The question for ScInN2 (R-3m) is at which shear strain between [0001] and [1-100] its mean nearest-neighbour distance reaches 2.2276 Å, within 0.0020 Å. We answer it with PBEsol calculations in Quantum ESPRESSO. We cannot choose the setting freely, because runs are possible only at 0, +1.8, +3.6 and +5.4 %.

We start at 0 % and obtain 2.2598 Å. Since the first run, made at the end of the range, gave a value that was too high, every setting that could lower it lies on the same side. We take +1.8 % next and find 2.2442 Å. From a straight line through the two latest points, the target should lie near +3.7 %. The closest setting available, +3.6 %, yields 2.2286 Å. This agrees with the target within the tolerance, which concludes the search.